## Finding the biaxial strain in the (0001) plane that gives SiGe9 (R3m) a chosen mean nearest-neighbour distance

The question is which biaxial strain in the (0001) plane brings the mean nearest-neighbour distance of SiGe9 (R3m) to 2.4162 Å, within 0.0010 Å. Calculations with Tersoff in LAMMPS 22 Jul 2025 answer it. The set of possible settings is limited to -1.2, 0, +1.2 and +2.4 %.

First setting: 0 %. Result: 2.4327 Å.

So far the result is too high. Since stretching a crystal usually moves its atoms apart, the next setting is −1.2 %. It gave 2.4164 Å.

The target is met at −1.2 %, with 2.4164 Å. In total, two runs were needed.